For BaCl2 (fluorite), the minimum direct gap depends on pressure. Which value gives 5.578 eV, within 0.020 eV? PBEsol+D3 calculations in PySCF decide. Structure relaxation was done separately, with PBEsol. For this search, the available settings are 0, 2, 4 and 6 GPa. Values in between cannot be calculated.

The first run, at 2 GPa, gives 5.763 eV.

Too high, then. With one run, the direction is not yet clear. We try 0 GPa next and get 5.568 eV.

The search ends at 0 GPa. Its value of 5.568 eV lies within the tolerance. Total: two runs.